We want the pressure at which TiNiSi (half-Heusler) has a minimum optical phonon frequency of 333 cm⁻¹, give or take 2 cm⁻¹. I used PBEsol in VASP 6.6.1 to find it. At the moment the only settings I can compute are 0, 5, 10 and 15 GPa.

Starting at 0 GPa, I got 305 cm⁻¹.

My first run sat at the very end of the available settings. Its value came out too low. So the search can only move in one direction. I ran 10 GPa next. The result is 333 cm⁻¹.

That is within the tolerance, so the search stops here.